Finding the biaxial strain in the (001) plane at which Al6CoNi5 (P2/m) reaches a given volume per atom

At what biaxial strain in the (001) plane does the volume per atom of Al6CoNi5 (P2/m) reach 11.332 Å³, to within 0.010 Å³? We answer this with calculations using EAM in LAMMPS. The setting cannot be varied freely here, because results can be obtained at -2.4, -1.6, -0.8 and 0 % and at no other values.

At 0 %, the starting point, the result is 11.420 Å³. So far the value is too high. Since stretching a crystal usually gives it more volume, the next setting should lie on the side that corrects this, and we therefore try -1.6 %, which gives 11.238 Å³. If the last two results are joined by a straight line, the target falls at about -0.77 %. We calculate at -0.8 %, the available setting nearest to it, and get 11.329 Å³. That is close enough to 11.332 Å³ to meet the tolerance, and the search is therefore finished.